### Pressure as a control on the lattice parameter c of PtSnSe2S2 (Pm)

The aim here is to find the pressure at which PtSnSe2S2 (Pm) attains a lattice parameter c of 6.389 Å, to within 0.003 Å. The lattice parameter c is computed with PBE+D3(BJ) in VASP. It should be kept in mind that the calculations were restricted to 0, 2, 4 and 8 GPa.

We begin at 8 GPa, where the calculation yields 6.343 Å. The current value is too low, and the physics offers a clear guide here: pressure usually shortens the lattice parameters. Following this, the search turns to 4 GPa, where the value is 6.378 Å.

A straight line through the last two runs reaches the target at about 2.7 GPa. The nearest available setting is 2 GPa, which gives 6.388 Å. This meets the target of 6.389 Å within the tolerance, which concludes the search after three runs.